**Selecting, from crystals of three elements, a crystal of given shear modulus**

Which of 13 crystals of three elements has a shear modulus of 42.7 GPa, within a tolerance of 3.0 GPa? To answer this, the shear modulus of individual candidates is calculated in turn with SevenNet-0 in SevenNet. For each candidate, the mean nearest-neighbour distance has been determined in previous calculations, as summarised in the table below.

```
candidate  structure  mean nearest-neighbour distance (Å)
Zn3CdS4        P-43m                               2.3961
TaCo2Rh       P4/mmm                               2.6343
AlGa2F9        P-3m1                               1.8614
Zn4S3O         P-43m                               2.1766
Cr2SO9          Cmmm                               1.7252
Ti3TaC4        Pm-3m                               2.1880
AlInP2         P-4m2                               2.4436
AlCu2Mo        F-43m                               2.5989
V4GaTe8        F-43m                               2.6820
Hf2Nb3N5      I4/mmm                               2.2124
YScN2           P3m1                               2.2235
ZrVMn           Imma                               2.6539
HfZn3Ga3        R-3m                               2.8032
```

Earlier results for crystals of three elements show that those with a larger mean nearest-neighbour distance mostly have a lower shear modulus. This tendency guides the choice of candidates here.

1. Starting with ZrVMn, the calculated shear modulus is 17.0 GPa.
2. Since the result falls short of the target, the next candidate is chosen with a smaller mean nearest-neighbour distance. This is Zn3CdS4, with a mean nearest-neighbour distance of 2.3961 Å, and its calculation yields 26.1 GPa.
3. A linear estimate from the last two results puts the target near a mean nearest-neighbour distance of 1.9258 Å. The closest remaining candidate is AlGa2F9 (1.8614 Å), which yields 58.3 GPa.
4. Linear estimation from the two latest results indicates a mean nearest-neighbour distance of about 2.1204 Å. Of those remaining, Zn4S3O (2.1766 Å) is the nearest, and it gives 29.3 GPa.

After four runs, the search ends without a match. The results so far, read together with the rule that guided the search, place the wanted crystal at a mean nearest-neighbour distance between 1.8614 Å and 2.1766 Å. However, none of the remaining candidates falls within this interval. The closest result was that of Zn4S3O, at 29.3 GPa, against a target of 42.7 GPa.